### Finding the strain along [0001] under uniaxial stress at which AlGaIn2O6 (P-6m2) reaches a target minimum direct gap

The question here is the strain along [0001] under uniaxial stress at which the minimum direct gap of AlGaIn2O6 (P-6m2) comes to 2.015 eV, within 0.005 eV. It is answered by calculations with PBEsol in VASP 6.6.1. Calculations can be done at 0, +0.8, +1.6 and +2.4 % and at no other setting.

At 0 %, the first run gives 2.107 eV. A value that is too high at the outermost setting leaves a single direction open. The search therefore continues with +1.6 % and obtains 2.045 eV. A straight line through the last two runs reaches the target at about +2.37 %. The nearest setting available is +2.4 %, which gives 2.014 eV. With this value the target of 2.015 eV is met, and no further run is needed.